The aim of this part of the work was to locate the biaxial strain in the (100) plane for which the density of Sr2RuO4 (I4/mmm) equals 5.63 g/cm³ within a tolerance of 0.01 g/cm³. The calculations were carried out with PET-OMat-S in UPET. Since runs are possible only at 0, +1, +2 and +3 %, the answer is restricted to these values.

Starting at 0 %, we obtain 5.77 g/cm³. It is known that stretching a crystal usually lowers its density. As the current result was too high, this pointed to +2 % as the next setting, and the run there gave 5.63 g/cm³. The result is thus within the tolerance, and the search concluded after two runs in total.